Screening crystals that contain lithium for a target volume per atom

There are 13 crystals that contain lithium. We need one with a volume per atom of 22.1 Å³ within 0.5 Å³. Each candidate is run separately with PET-OMat-S in UPET.

For every candidate, the mean atomic mass is known in advance. It is given below.

```
candidate,structure,mean atomic mass (u)
LiErHg2,Heusler,143.84
Li3VTe4,Pm-3m,72.77
Na3LiAgBr2Cl3,Imm2,44.99
Li2Al2SiGe3O12,P1,25.29
LiGe2BiO6,P4/mmm,45.72
Li2MnF6,P4_2/mnm,20.31
Li2Pt,P6_3/mmc,69.65
LiAl2Ni,Heusler,29.90
Li12WMoN8,P-4m2,21.60
LiGeBO4,I-4,22.05
Li6VBr4Cl4,I4/mmm,36.93
LiSi2N3,Cmc2_1,17.52
Li2Cd2Pd3Pt9,Fmm2,144.60
```

Earlier results on crystals that contain lithium are used here. In that group, the volume per atom is mostly larger where the mean atomic mass is higher.

The first run is on Li2Pt. It gives 13.7 Å³.

Too low, so we look for a higher mean atomic mass. LiErHg2 has 143.84 u. It gives 21.9 Å³.

That matches the target of 22.1 Å³. This is the crystal sought.